The question is which of 12 crystals that contain oxygen has an effective electron mass of 0.74 mₑ, to within 0.03 mₑ. To answer it, we calculate the effective electron mass candidate by candidate, using PBEsol in VASP. Earlier calculations give us the band gap of every candidate, listed here:

```
candidate,band gap (eV)
MgZnGa4O8 (F-43m),2.804
GaBiO3 (R-3),2.904
Sr4Ta2AlGaO12 (P4/m),2.976
MgCdGe2O6 (Pmn2_1),1.932
LaLu3Y2O9 (Cm),3.680
BaSrZrTiO6 (I-4),2.474
AgAu3Bi4O8 (Imm2),0.973
SrHf2PbO6 (Amm2),3.392
SnSiO4 (P6_3mc),2.955
NaTi2BiO6 (Fm-3m),1.509
ZrSnPb2O6 (I4/m),2.236
Rb2AgAsO4 (P2_1/m),1.410
```

To choose well, we use what earlier results show for crystals that contain oxygen, namely that a larger band gap mostly comes with a larger effective electron mass.

The first candidate is MgZnGa4O8, which gives 0.26 mₑ. That is too low, so next we try a crystal with a larger band gap: LaLu3Y2O9, whose band gap is 3.680 eV. It gives 1.01 mₑ. A linear estimate based on the last two results points to a band gap of about 3.365 eV. We pick SrHf2PbO6, whose band gap of 3.392 eV is nearest among the remaining crystals, and get 0.74 mₑ. This crystal meets the target of 0.74 mₑ, so no more candidates need to be checked. In total the search took three runs.